Here it is shown how one of 16 crystals that contain tantalum can be found with a volume per atom within 0.7 Å³ of 22.9 Å³. Each calculation is made with PBE in VASP and covers a single candidate. The mean atomic mass of each candidate is already known and is listed in the following table.

```
candidate	mean atomic mass (u)
BaTa2 (fluorite)	166.41
TaSb (WC type)	151.35
Ta4O (P4/mmm)	147.96
Ta3F (P6_3/mmc)	140.46
ZrTaO4 (P2_1)	56.03
Ta2SiO3 (P-4m2)	73.00
Ta2N (Cmmm)	125.30
Ta3Si3N (P6/mmm)	91.59
Ta2SiOF2 (P4/mmm)	74.00
Ta2Sn3 (P4/mbm)	143.61
Ta2As5 (P6/mmm)	105.22
TaW5 (P4/mmm)	183.36
LaTaTl3 (P4/mmm)	186.60
TiTa7 (Cmmm)	164.31
La4TaO (F-43m)	125.43
Ta4Mo (Im-3m)	163.95
```

Among crystals that contain tantalum, a higher mean atomic mass has mostly been found together with a larger volume per atom in earlier results. The search is guided by this rule.

First, Ta3Si3N is calculated, and a value of 17.7 Å³ is found.

The value is too low. The next candidate is therefore La4TaO, whose mean atomic mass of 125.43 u is higher, and 28.3 Å³ is found for it.

If a straight line is drawn through the last two results, the target is expected at a mean atomic mass of about 108.19 u. The closest candidate left is Ta2As5 (105.22 u), for which 22.6 Å³ is obtained.

With this crystal the target is reached, so no further candidates need to be calculated.